# Finding the share of Al replaced by In that gives GaAlP2 (Pm) a set band gap

Task: find the share of Al replaced by In at which GaAlP2 (Pm) has a band gap of 0.9 eV ± 0.1 eV, using PBEsol in SIESTA. The available settings are 0, 25, 50, 75 and 100 %, and no others.

At 25 %, the first result is 1.4 eV. Since one run cannot tell which way lowers the value, the next run is at 50 %, giving 1.2 eV. The step was in the right direction but fell short. Continuing to 100 % gives 0.8 eV. At 100 % the result, 0.8 eV, is close enough to 0.9 eV. The search took three runs.